# A crystal with a chosen mean nearest-neighbour distance among crystals of space group P3m1 that contain carbon

To find, among 14 crystals of space group P3m1 that contain carbon, the one with a mean nearest-neighbour distance of 2.1799 Å, within 0.0100 Å, I calculated the candidates one by one using LDA in GPAW 26.7.0. The mean atomic mass, which did not need calculating, is given for each candidate in the table below.

```
candidate    mean atomic mass (u)
Si6GeC5                        25
Hf2GeSnC2                      95
GeSiC2                         31
GeSnPb2C2                     105
TaNbWC3                        82
ZrSiC2                         36
GePb3C2                       120
TaSiC2                         58
Si3Sn2C3                       45
Si4Ge3Sn2C3                    50
SnGeSiC                        58
Ge2PbC                         91
Si3Ge2SnC2                     47
NbMoSiC                        57
```

The choice was guided by earlier results for crystals of space group P3m1 that contain carbon, where those with a higher mean atomic mass mostly also have a larger mean nearest-neighbour distance.

The first candidate was Si6GeC5, with a mean nearest-neighbour distance of 1.9203 Å. The value fell short, so I went on to TaNbWC3, whose mean atomic mass of 82 u is higher. It came out at 2.1785 Å. That makes this crystal the one being looked for, and the search stops here.